**Searching crystals of three elements for a given band gap**

This search looks for a crystal with a band gap of 1.6 eV, within 0.1 eV, among 12 crystals of three elements. The band gap is calculated with r2SCAN+D3(BJ) in VASP, one candidate at a time. Before these calculations, the structures had been relaxed with PBEsol. For all candidates, the mean atomic mass is known in advance. It is listed in the following table.

| candidate | structure | mean atomic mass (u) |
|---|---|---|
| GaIn3P4 | P-43m | 67.26 |
| NdCdAu | P6_3/mmc | 151.21 |
| GeSn2C | P3m1 | 80.52 |
| In2AsP | R3m | 83.88 |
| Li2AgCl3 | Immm | 38.02 |
| InAuSn2 | P-3m1 | 137.30 |
| Cd2SeS | R3m | 83.96 |
| InB3N4 | P-43m | 25.41 |
| AlHgO2 | R-3m | 64.89 |
| Mg3AsP | Pmm2 | 35.76 |
| In2SbP | R3m | 95.59 |
| Ba2PbBi2 | Cmc2_1 | 179.96 |

Earlier results for crystals of three elements show that those with a higher mean atomic mass mostly have a smaller band gap. This guides the choice of candidates. The first calculation is for InB3N4. The band gap is 3.9 eV. Since the value is too high, the next crystal needs a higher mean atomic mass. In2SbP has a mean atomic mass of 95.59 u. Its calculated value is 0.0 eV. The linear estimate through the last two points is a mean atomic mass of about 66.80 u. No remaining candidate matches it exactly. GaIn3P4 is nearest, at 67.26 u, and gives 1.3 eV. From the two latest results, a linear estimate puts the target at a mean atomic mass of 60.72 u. The next candidate is AlHgO2, whose mean atomic mass is 64.89 u. The calculation gives 0.0 eV. The result for AlHgO2 does not follow the rule of thumb. It lies further from the target. Other factors besides the mean atomic mass matter. Since the value is too low, the next crystal needs a lower mean atomic mass. Mg3AsP has a mean atomic mass of 35.76 u. Its calculated value is 1.6 eV. Its result matches the target of 1.6 eV within the tolerance. This crystal is the one sought.